### Cs2Pb2IBr5 (Cmmm): the biaxial strain in the (010) plane for a given density

This search looks for the biaxial strain in the (010) plane that gives Cs2Pb2IBr5 (Cmmm) a density of 5.12 g/cm³ ± 0.01 g/cm³. The runs are made with LDA in CP2K 2026.2. Results can be obtained at -0.8, 0, +0.8 and +1.6 % only.

The first run, at 0 %, gives 5.05 g/cm³. So far the value is too low. It is known that stretching a crystal usually lowers its density. This points to -0.8 % as the next setting. The result is 5.12 g/cm³. This matches the target of 5.12 g/cm³ within the tolerance. The search stops here.